CrMoC2 (R-3m): finding the biaxial strain in the (0001) plane that gives the wanted density

The task: find the biaxial strain in the (0001) plane at which CrMoC2 (R-3m) has a density of 7.319 g/cm³, within 0.020 g/cm³. We use PBE in VASP 6.6.1 for each run. The calculations can be done at -2, -1, 0, +1 and +2 %. No other settings are available.

At 0 %, the first run gives 7.428 g/cm³. The last value was too high. Since stretching a crystal usually lowers its density, the right move is toward +2 %. The result there is 7.275 g/cm³. Using a straight line through the last two runs, we expect the target near +1.4 %. The closest setting is +1 %, and it gives 7.352 g/cm³. Here the search ends without a match. Between the neighbouring settings +1 % and +2 %, the results bracket 7.319 g/cm³. Neither is close enough. The closer one is +1 %, at 7.352 g/cm³. A straight-line estimate puts the target at roughly +1.4 %.